This entry finds the biaxial strain in the (0001) plane at which the minimum direct gap of Mg3P2 (P-3m1) reaches 1.60 eV, within 0.02 eV. Calculations with PBEsol in Quantum ESPRESSO supply each value. Only the settings -1, -0.5, 0, +0.5 and +1 % are available for this search.

The first run, at 0 %, gives 1.76 eV.
The result lies above the target. A second run at -1 % shows the direction and gives 1.93 eV.
A linear estimate from the last two runs puts the target near +0.94 %. The run at +1 %, the closest setting available, gives 1.59 eV.
This lies within the tolerance, so the search stops here.